In this part we want to find which of 16 crystals that contain molybdenum has a minimum direct gap of 0.5 eV, within 0.1 eV. The minimum direct gap is calculated for one candidate at a time with rev-vdW-DF2 in Quantum ESPRESSO. From earlier calculations we already know the mean nearest-neighbour distance for every candidate. These values are shown here:

| candidate | structure | mean nearest-neighbour distance (Å) |
|---|---|---|
| WMo3Te2S6 | Imm2 | 2.46 |
| WMoS4 | Cm | 2.41 |
| Mo4Te5S3 | Cm | 2.60 |
| WMo2Te4Se2 | P3m1 | 2.67 |
| Mo4Te4Se3S | Pm | 2.58 |
| WMoSe2S2 | Pm | 2.46 |
| W2Mo2SeS7 | P3m1 | 2.42 |
| Mo2Se3S | Imm2 | 2.49 |
| W3MoSe8 | P-6m2 | 2.54 |
| Mo3TeSe5 | Cm | 2.56 |
| MoSeS | P6_3mc | 2.45 |
| WMo2Se2S4 | P3m1 | 2.44 |
| MoTeSe | P-3m1 | 2.61 |
| WMoTe2S2 | P3m1 | 2.53 |
| WMo3Se8 | P-6m2 | 2.54 |
| W3MoTe2Se6 | P-6m2 | 2.58 |

Previous results for crystals that contain molybdenum suggest that the mean nearest-neighbour distance and the minimum direct gap tend to move in opposite directions: a larger mean nearest-neighbour distance mostly means a smaller minimum direct gap. We let this guide our choice.

The first candidate is MoSeS, and its minimum direct gap comes out as 1.6 eV. This is too high, so next we tried a crystal with a larger mean nearest-neighbour distance: WMo2Te4Se2, whose mean nearest-neighbour distance is 2.67 Å. It gives 0.6 eV. Since this is within the tolerance of the target, we can stop here.